Target: a volume per atom of 23.642 Å³ for GaInAsP (Pmm2), within 0.030 Å³. The setting varied is biaxial strain in the (100) plane, and the volume per atom is calculated with PET-MAD-S 1.6+D3(BJ) using UPET. Only the following settings can be checked: -1, -0.5, 0, +0.5 and +1 %.

First, at 0 %: 23.827 Å³. Current result: too high. It is known that stretching a crystal usually gives it more volume. That points to -1 %, which gives 23.501 Å³. Drawing a straight line through the last two results puts the target near -0.57 %. At -0.5 %, the nearest setting available, the result is 23.659 Å³. Since this is within tolerance, the search ends after three runs.

Below is the complete list of runs, kept in the order they were performed.

```
strain (%)	volume per atom (Å³)
0	23.827
-1	23.501
-0.5	23.659
```